The band gap of GaInSbP (P3m1) should reach 0.31 eV within 0.01 eV. The biaxial strain in the (0001) plane is varied to find the point. Method: r2SCAN+D3(BJ), program: GPAW. The choice is limited to -0.5, 0, +0.5 and +1 %. Runs at other settings are not possible.

First setting +0.5 %. The value comes out as 0.35 eV.
Above target. With one point the trend is unknown, so 0 % is tried next. Result: 0.39 eV.
By a straight line through the last two results, the target lies near +1.00 %. +1 % is the closest setting available. It yields 0.31 eV.
The target was 0.31 eV. This result is within the tolerance. No further runs are needed.